# Selection of a crystal by minimum direct gap from crystals of space group Pbam

Among 13 crystals of space group Pbam, a crystal with a minimum direct gap of 3.039 eV, within 0.200 eV, was sought by calculating the minimum direct gap of one candidate after another with HSE06@PBE in GPAW 26.7.0. All calculations start from geometries that had been relaxed with r2SCAN.

The following table lists the candidates with their previously known mean atomic masses.

```
candidate  mean atomic mass (u)
Sr2PbO4                   63.78
Ca2SnO4                   37.55
Nb2Pd3Se8                 87.45
Nb2O5                     37.97
Zn2SnO4                   44.78
Ca2PbO4                   50.19
Ca5Ga2As6                 60.72
PbZrO3                    69.28
Ca2GeO4                   30.97
Ca2HfO4                   46.09
Ba2PbO4                   77.98
Mg2SiO4                   20.10
Ta2O5                     63.13
```

For crystals of space group Pbam, earlier calculations indicate that the minimum direct gap is mostly smaller where the mean atomic mass is higher. The search made use of this.

Starting with Sr2PbO4, the calculation gives a minimum direct gap of 2.818 eV. Since the value falls short of the target, the next candidate is Ca5Ga2As6, whose mean atomic mass is lower at 60.72 u. Its result is 0.731 eV. Against the general tendency, Ca5Ga2As6 lies further from the target, indicating that other factors besides the mean atomic mass play a part. Since the value falls short of the target, the next candidate is Ca2GeO4, whose mean atomic mass is lower at 30.97 u. Its result is 4.664 eV. According to a linear estimate, the target corresponds to a mean atomic mass of about 43.26 u. The candidate closest to this among those left is Zn2SnO4 (44.78 u), with a result of 3.068 eV. Its result meets the target of 3.039 eV within the tolerance, which identifies it as the crystal sought.